### Finding the strain along [0001] under uniaxial stress that gives BN (P6_3/mmc) a chosen volume per atom

For BN (P6_3/mmc), which strain along [0001] under uniaxial stress gives a volume per atom of 8.867 Å³? Within 0.010 Å³ is close enough. Calculations with rev-vdW-DF2 in VASP will tell. Bear in mind that the runs are limited to -1.5, -0.75, 0, +0.75 and +1.5 %.

At 0 %, the starting point, the value is 8.931 Å³. So far the value is too high. Since stretching a crystal usually gives it more volume, the search moves to -1.5 %. The result is 8.796 Å³.

From the last two runs, a linear estimate gives roughly -0.71 %. The closest setting we can use is -0.75 %. There the value is 8.863 Å³. The result falls within the tolerance. No further runs are needed.